**On the pressure required for a given change in volume per atom of LiF (rock salt)**

The aim is to find the pressure at which the change in volume per atom of LiF (rock salt) equals -18.159 %, within a tolerance of 0.600 %. The calculations use PBE in Quantum ESPRESSO. The set of settings at which calculations were possible is limited to 5, 10, 15 and 20 GPa.

A first run is made at 5 GPa, giving -6.267 %. A value that is too high at an extreme setting leaves only one direction open. Accordingly, 15 GPa was examined next, and it gave -14.712 %. The last two results, joined by a straight line, indicate a setting of about 19.1 GPa. The next run uses the closest available value, 20 GPa, and gives -17.860 %. With this result inside the tolerance, the search is complete after three runs.